Selection among crystals of space group Cmcm by band gap

Among 15 crystals of space group Cmcm, which one has a band gap of 0.96 eV, to within 0.20 eV? Candidates are calculated one after the other with LAK in VASP. Earlier calculations provide the formation energy for every candidate, as summarised in the following table.

```
candidate  formation energy (eV/atom)
BaCaTi2O6                     -3.4232
MgZr2O5                       -3.5862
Li4SiO4                       -2.5942
Li4GeO4                       -2.1992
BiPS4                         -0.3455
TlPbI3                        -1.0149
MgTi2O5                       -3.3488
BiPSe4                        -0.1064
MgSn2O5                       -2.2375
ThAu                          -0.6774
CaTi2PbO6                     -3.0541
BiPO4                         -2.1940
MgHf2O5                       -3.7016
CsPbI3                        -1.3951
ThRh                          -1.0287
```

Earlier results for crystals of space group Cmcm show that those with a higher formation energy mostly have a smaller band gap. This relation is used to guide the choice of candidates. TlPbI3 is taken as the first candidate. The calculated band gap is 2.63 eV. Being above the target, this result points to a crystal with a higher formation energy. BiPS4, whose formation energy is -0.3455 eV/atom, gives 1.70 eV. As the result is too high, a candidate with a higher formation energy is taken next. For BiPSe4 (-0.1064 eV/atom), the calculation gives 0.89 eV. The value agrees with the target of 0.96 eV within the tolerance, so this crystal is the one being looked for.